The task is to find which of 9 films with (010) faces has an ionisation energy of 5.94 eV, to within 0.05 eV. We work through the candidates one by one. The calculations use r2SCAN in GPAW. The table below lists the band gap of each candidate. These values come from earlier calculations.

| candidate | crystal structure | film | band gap (eV) |
|---|---|---|---|
| In3SbAsP(010) | Imm2 | 4.4 Å | 1.258 |
| Al5GaSb6(010) | Cm | 19.8 Å | 0.952 |
| AlInBSb3(010) | Cm | 8.3 Å | 0.523 |
| YNbO4(010) | Imm2 | 13.2 Å | 4.226 |
| Sc2HfGeO7(010) | Cm | 4.4 Å | 3.828 |
| Al4GaSb4As(010) | Cm | 4.3 Å | 1.771 |
| Ge2BiSbTe5(010) | Cm | 9.1 Å | 0.203 |
| Al4AsP3(010) | Cm | 7.9 Å | 1.700 |
| Cu2SnS3(010) | Cc | 5.8 Å | 0.179 |

Among films with (010) faces, a larger band gap mostly goes with a higher ionisation energy. This is known from earlier results. It guided my choice.

1. We start with Ge2BiSbTe5(010). The result is 4.71 eV.
2. The result is below the target. The next candidate should have a larger band gap. We choose Al4GaSb4As(010), at 1.771 eV. It gives 5.43 eV.
3. The value is too low, so the next crystal needs a larger band gap. We try Sc2HfGeO7(010) (3.828 eV) and get 5.98 eV.

The value is close enough to 5.94 eV. This crystal is the answer.